**Screening crystals of space group I4/mmm for a target volume per atom**

Using PBEsol in the unnamed code, candidates from 12 crystals of space group I4/mmm are calculated one after another to find a volume per atom of 10.344 Å³, within 0.300 Å³. For every candidate, the known mean atomic mass is given in the following table.

| candidate | mean atomic mass (u) |
|---|---|
| La2CuO4 | 58 |
| V2Mo | 66 |
| Gd2CuO4 | 63 |
| Ga | 70 |
| Sc2CuO4 | 31 |
| Nd2NiO4 | 59 |
| Lu2CuO4 | 68 |
| Y2CuO4 | 44 |
| SrMnBi2 | 140 |
| Al4CoNiRu2 | 53 |
| Fe3Co2 | 57 |
| Sr3V2O7 | 40 |

Guiding the choice is a trend seen in earlier results for crystals of space group I4/mmm, where a higher mean atomic mass mostly goes with a larger volume per atom.

1. Starting with Y2CuO4, the calculation gives 12.071 Å³.
2. Since the result is above the target, the next candidate has a lower mean atomic mass. The choice is Sc2CuO4 (31 u), which gives 10.444 Å³.

Thus the crystal being looked for is found after two runs.